The task is to find which of 8 crystals of space group Imm2 that contain nitrogen has a band gap of 0.7 eV, within 0.1 eV. Single-candidate runs with LDA in VASP 6.6.1 are used.

The volume per atom of each candidate, known from earlier calculations, is listed below.

```
candidate  volume per atom (Å³)
B3PN2                       7.5
WMo3N2                     11.7
Bi3N5                      14.5
P3N5                        9.1
Al3PN2                     12.8
Sc3AlInN5                  10.7
Ga3PN2                     13.5
TiNbVN3                     9.3
```

In earlier results for crystals of space group Imm2 that contain nitrogen, volume per atom and band gap mostly move in opposite directions, with a larger volume per atom corresponding to a smaller band gap. Candidates are chosen accordingly.

Run 1: Al3PN2, band gap 0.0 eV. The result is too low. Sc3AlInN5, with a smaller volume per atom of 10.7 Å³, follows and gives 0.7 eV. This crystal satisfies the tolerance for the target value 0.7 eV, which ends the search after two runs.